### Adjusting the pressure to set the effective electron mass of TlPbI3 (cubic perovskite)

The aim was to find the pressure that brings the effective electron mass of TlPbI3 (cubic perovskite) to 0.144 mₑ, within a tolerance of 0.007 mₑ, on the basis of PBE calculations carried out in GPAW. Runs can be carried out only at 0, 2, 4 and 6 GPa, with no intermediate settings.

At 0 GPa, the initial run returns 0.168 mₑ. With the first run placed at one end of the range of settings and its result too high, all remaining candidates lie on a single side. Among them, 2 GPa comes next, and it gives 0.131 mₑ. Neither 0 GPa nor 2 GPa, which are adjacent among the available settings, brings the result within the tolerance, even though the target of 0.144 mₑ lies between their results. The closest is 2 GPa, with 0.131 mₑ. On a straight line between the two results, the target would be reached at about 1.3 GPa.